Our goal is a volume per atom of 15.641 Å³ for TiNbSiGe (Pmm2), within 0.040 Å³, and the setting we can change is the biaxial strain in the (001) plane. We find it by running r2SCAN calculations in VASP 6.6.1. It helps to know from the start that runs are possible only at -2, -1, 0, +1 and +2 % and at no setting in between.

Our first calculation is at 0 %, and the result is 15.828 Å³. Let us use what we know from physics. The current value is too high, and stretching a crystal usually gives it more volume. That points us toward -2 %, and the calculation gives 15.449 Å³. A linear estimate from the last two runs puts the target at about -1.0 %. The nearest setting we can use is -1 %, which gives 15.639 Å³. Because this is within the tolerance, the search is finished after three runs.